Search for the strain along [001] under uniaxial stress that gives CoNi2Pd3 (C2/m) the wanted density

Using VASP 6.6.1 with LDA, a series of runs for CoNi2Pd3 (C2/m) was made to locate the strain along [001] under uniaxial stress that gives a density of 11.10 g/cm³ to within 0.01 g/cm³. Runs are restricted to -4.5, -3, -1.5 and 0 %.

At -4.5 %, the initial value is 11.23 g/cm³. It is known that stretching a crystal usually lowers its density. With the current value too high, -1.5 % is chosen next and yields 11.14 g/cm³. A linear estimate from the last two points puts the target near -0.2 %, so the next run is at 0 %, the closest available setting. It yields 11.08 g/cm³. Although 11.10 g/cm³ falls between the results for the neighbouring settings -1.5 % and 0 %, neither comes within the tolerance. Of the two, 0 % is closer, giving 11.08 g/cm³. Interpolating linearly between them places the target at about -0.5 %.